This search looks for the biaxial strain in the (001) plane that brings the volume per atom of ThB6 (Pm-3m) to 9.854 Å³ within 0.030 Å³, using the unnamed plane-wave code with r2SCAN. The set of settings that can be run is fixed to -1.6, -0.8, 0, +0.8 and +1.6 %.

The first run, at 0 %, gives 9.906 Å³. So far the value is too high, and stretching a crystal usually gives it more volume. That points to −0.8 % as the next setting, and it gives 9.759 Å³. Between −0.8 % and 0 %, two adjacent settings, the result crosses 9.854 Å³, but neither lands within the tolerance. The nearest result is 9.906 Å³, from 0 %. Interpolating linearly between them gives an estimate of about −0.28 %.